**Search among crystals of space group P-4m2 for a target volume per atom**

Among 9 crystals of space group P-4m2, a crystal with a volume per atom of 11.98 Å³ (tolerance 0.60 Å³) is sought. Each candidate is calculated separately with PBEsol in VASP. Candidates and their known mean atomic mass:

```
candidate,mean atomic mass (u)
Li2TaSe2,70.55
Cd3Cu7Ag2,83.15
Ti3NbCo8,59.00
ScGaCuC2,40.45
HfTi2VO8,37.76
TlCuTe2,130.78
Zr2NiPtGe2,96.91
Mg2CdAs2,62.17
Al3GaSb2As2,68.00
```

In earlier results for crystals of space group P-4m2, crystals with a higher mean atomic mass mostly also had a larger volume per atom, and this is used to direct the search. For Zr2NiPtGe2, the first crystal calculated, the volume per atom comes out as 17.86 Å³. The value is too high. Li2TaSe2, with its lower mean atomic mass of 70.55 u, is calculated next and yields 19.82 Å³. For Li2TaSe2, the deviation from the target increased, against the expected tendency. This shows that mean atomic mass is not the only factor. The search proceeds. Since the value exceeds the target, the search moves to a lower mean atomic mass. HfTi2VO8, at 37.76 u, gives 11.73 Å³. The value lies within the tolerance around the target of 11.98 Å³, so this crystal is the one sought.